Here the task is to find, among 13 crystals of four elements, a crystal with an effective electron mass of 0.410 mₑ, within 0.030 mₑ. The effective electron mass is calculated in VASP 6.6.1 with SCAN, candidate by candidate. The geometries come from an earlier relaxation with r2SCAN.

Earlier calculations give the minimum direct gap of each candidate, as listed below.

| candidate | minimum direct gap (eV) |
|---|---|
| Nb2SnPb3O9 (Cm) | 1.9 |
| CaSn2PbO6 (I-42m) | 2.7 |
| MgZn2PbTe4 (P-4m2) | 1.6 |
| K4ZnAsP (R3m) | 1.2 |
| AlGa2In3P6 (Cm) | 1.3 |
| Sc2GeTe2Se2 (I-4m2) | 0.6 |
| Zr2HfSiO8 (C2/m) | 3.0 |
| K2TeOF4 (Cmcm) | 5.4 |
| Zn2Cd3HgS6 (Cm) | 1.3 |
| ZrSiGe2O6 (Amm2) | 3.5 |
| GaBAsP (R3m) | 1.5 |
| Zn5TeSe2S2 (I-4m2) | 1.6 |
| K4MgAsP (R3m) | 0.9 |

The choice of candidates rests on earlier results for crystals of four elements: in these, a larger minimum direct gap usually comes with a larger effective electron mass.

K4ZnAsP is taken first, with a result of 0.275 mₑ.

To raise the value, a crystal with a larger minimum direct gap is needed. MgZn2PbTe4, with 1.6 eV, gives 0.246 mₑ.

The rule of thumb fails for MgZn2PbTe4, whose result lies further from the target. Other things besides the minimum direct gap matter, and the search continues. Since the value is too low, CaSn2PbO6 is chosen next for its larger minimum direct gap of 2.7 eV. It yields 0.390 mₑ.

The result agrees with 0.410 mₑ within the tolerance, which identifies this crystal as the one sought.